This section asks what biaxial strain in the (0001) plane brings the minimum direct gap of Ge3N4 (P6_3/m) to 1.3 eV. A tolerance of 0.1 eV applies, and the calculations use PBE in the unnamed code. Calculations are available only at -1, 0, +1 and +2 %.

The first setting tried is 0 %. It gives 1.8 eV. This value is too high. One run does not show which way to move, so a second run is made at −1 %. It gives 2.0 eV. The last two runs define a straight line that meets the target at roughly +2.5 %. The setting +2 % lies closest to this. It gives 1.3 eV. This result is within the tolerance. No further run is needed.